The task is to find, among 10 films with (110) faces that contain oxygen, a crystal whose electron affinity is 2.5 eV within 0.1 eV. I run HSE06@PBE in GPAW 26.7.0 for one candidate after another. I took crystal structures that had already been relaxed with PBE.

The table below lists the band gap of each candidate, taken from earlier calculations.

```
candidate      crystal structure                     film  band gap (eV)
LaSO(110)                   Cmce                    8.2 Å            3.0
CaSeO3(110)                 Pnma                    7.8 Å            5.6
AgIO4(110)                 I-42m                   11.1 Å            2.2
MgO(110)             zinc blende                    9.8 Å            4.4
SiO2(110)                      –   12 Å, O at the surface            5.6
LiGaO2(110)               P4/mmm                    6.4 Å            2.0
Lu2Si2O7(110)               C2/m                   15.9 Å            5.9
HfO2(110)               I4_1/amd                    4.2 Å            4.4
Zn2CdO3(110)                   –  10 Å, Cd at the surface            1.8
ZnO(110)             zinc blende                    4.9 Å            3.1
```

Among films with (110) faces that contain oxygen, earlier results show that a larger band gap mostly comes with a smaller electron affinity. So I use the band gap to decide which candidate to try.

The first candidate is CaSeO3(110), and its electron affinity comes out as 1.5 eV. Since the value is too low, I move to MgO(110), whose band gap is smaller at 4.4 eV. The result is 2.5 eV. With this result I have found the crystal I was looking for.